Goal: a density of 3.900 g/cm³ for Mg2GeO4 (P-3m1), within 0.006 g/cm³, by choice of biaxial strain in the (0001) plane. The runs are done with PBE in VASP. The calculations can be set up for the following settings and no others: -1, -0.5, 0, +0.5 and +1 %.

The first run, at 0 %, gives 3.866 g/cm³.

So far the result is too low. We know that stretching a crystal usually lowers its density. This points to -1 % as the next setting, which gives 3.931 g/cm³.

The last two runs define a line that meets the target near -0.52 %. Running at -0.5 %, the nearest setting, gives 3.899 g/cm³.

This meets the target of 3.900 g/cm³ within the tolerance, and the search stops.